### Pressure needed to reach a target minimum direct gap in Ge3N4 (P31c)

At which pressure does the minimum direct gap of Ge3N4 (P31c) reach 3.122 eV, within 0.040 eV? This is answered here by calculations with r2SCAN+D3(BJ) in the unnamed code. The runs were limited to 0, 4, 8 and 16 GPa, and any answer has to be chosen from among these settings.

Run one is made at 0 GPa. It gives 2.899 eV.

Run one used an extreme setting and fell short of the target. With only one direction left to try, 4 GPa came next and gave 3.113 eV.

This meets the target within the tolerance, and the search stops after two runs.